Which of 10 crystals that contain indium has an effective electron mass of 0.24 mₑ, within 0.01 mₑ? We calculate the effective electron mass with r2SCAN in the unnamed code, one candidate at a time.

The following table collects the band gap of the candidates, as earlier calculations give it.

```
candidate            band gap (eV)
In2Ag2IBr2Cl (P4mm)            1.4
AlInBN3 (P3m1)                 1.4
GaIn5As2P4 (P1)                0.8
Al3Ga2InSb6 (Pm)               0.9
In2TeS2 (I4_1md)               2.0
ScInGe2O7 (C2)                 3.7
AlIn5As3P3 (P3m1)              0.8
LuAlIn2O6 (R3)                 3.1
Al5Ga6InSb9As3 (Cm)            0.6
YScInN3 (Amm2)                 1.4
```

The choice follows a trend from earlier results for crystals that contain indium: those with a larger band gap mostly have a larger effective electron mass.

Starting with AlIn5As3P3, we find an effective electron mass of 0.06 mₑ.

This is too low, so the next candidate has a larger band gap: In2TeS2, with 2.0 eV. It gives 0.25 mₑ.

That matches the target of 0.24 mₑ, and the search stops after two runs.